Which of 9 films with (10-10) faces has a maximum atomic spin moment of 3.58 μB, within 0.10 μB? To answer this, candidates are calculated one after another with PBEsol in SIESTA. Before these calculations, the structures were relaxed with a different method, PBE.

For each candidate, the density of states near the Fermi level was already available from earlier calculations:

| candidate | crystal structure | film | DOS within 0.2 eV of the Fermi level (states/eV per atom) |
|---|---|---|---|
| CoRh(10-10) | R-3m | 4.6 Å | 1.557 |
| NbMnAs2(10-10) | P-3m1 | 9.3 Å | 0.729 |
| MnCdTe2(10-10) | P-3m1 | 3.7 Å | 0.384 |
| Co2Rh(10-10) | CdI2 type | 6.8 Å | 1.384 |
| CoRu(10-10) | P-3m1 | 6.9 Å | 1.337 |
| NiAu(10-10) | R-3m | 6.5 Å | 1.600 |
| CrSb(10-10) | NiAs type | 13.9 Å | 0.514 |
| Zr2VN3(10-10) | – | 8 Å, V at the surface | 0.612 |
| Co2Pd(10-10) | P6_3/mmc | 14.5 Å | 1.307 |

The choice was guided by earlier results for films with (10-10) faces, among which those with a higher density of states near the Fermi level mostly have a smaller maximum atomic spin moment. Co2Rh(10-10) is calculated first, with a result of 2.00 μB. Since the value is too low, the next candidate is NbMnAs2(10-10), with a lower density of states near the Fermi level of 0.729 states/eV per atom. Its result is 3.60 μB. This crystal is therefore the one the search was looking for.